At which strain along [110] under uniaxial stress does the density of V5SiB2 (I4/mcm) come to 5.668 g/cm³, within 0.007 g/cm³? This is determined from PBEsol calculations carried out in GPAW. Only the settings 0, +1, +2 and +3 % are accessible to the calculations.

Starting at 0 %, the calculation returns 5.747 g/cm³. The current value is too high. It is known that stretching a crystal usually lowers its density. The search therefore moves to +1 %, which yields 5.715 g/cm³. A straight line through the last two runs reaches the target at about +2.5 %. The nearest available setting, +2 %, gives 5.683 g/cm³. The last step was in the correct direction but too small. A further step to +3 % yields 5.650 g/cm³. The available settings do not include one that reaches 5.668 g/cm³ within the tolerance. The results for the neighbouring settings +2 % and +3 % lie on either side of it, with +2 % the closer at 5.683 g/cm³. Linear interpolation between these results gives about +2.5 %.